# In-plane stress of Cu3Ag (Cu3Au type) as a function of biaxial strain in the (001) plane

Using VASP 6.6.1 with r2SCAN, we search for the biaxial strain in the (001) plane that brings the in-plane stress of Cu3Ag (Cu3Au type) to 2.04 GPa within 0.30 GPa. Calculations are available only at -2, -1, +1 and +2 %.

The run at −2 % returns −3.47 GPa. The current value is too low, and more stretching needs more tensile stress. The search therefore moves to −1 %, with −1.74 GPa.

From a straight line through the last two points, the target lies near +1.2 %. The run at +1 %, closest to it, yields 1.12 GPa. The last two results, joined by a straight line, meet the target near +1.6 %. At +2 %, the closest available setting, the value is 2.09 GPa. This satisfies the tolerance, and the search is complete after four runs.